Finding the pressure that gives ZnCdSnO4 (Pmc2_1) a chosen minimum direct gap

For ZnCdSnO4 (Pmc2_1), the question is at which pressure the minimum direct gap reaches 1.02 eV, within 0.02 eV. Calculations with PBE in VASP 6.6.1 answer it one run at a time. It helps to keep in mind that the calculations cover just 0, 4, 8 and 16 GPa, and nothing beyond these settings.

The first run, at 0 GPa, gives 0.54 eV.
The first run already used a setting at one end of the available range, and its result came out too low. That leaves only settings on one side to try, so the next run uses 4 GPa. It gives 0.76 eV.
If the result changed in a straight line, the target would lie at about 8.7 GPa. The run at 8 GPa, the nearest available setting, gives 0.86 eV.
A linear estimate from the last two runs puts the target near 14.4 GPa. The nearest setting we can use is 16 GPa, and it yields 1.02 eV.
The value now falls within the accepted range around the target, so the search is complete after four runs.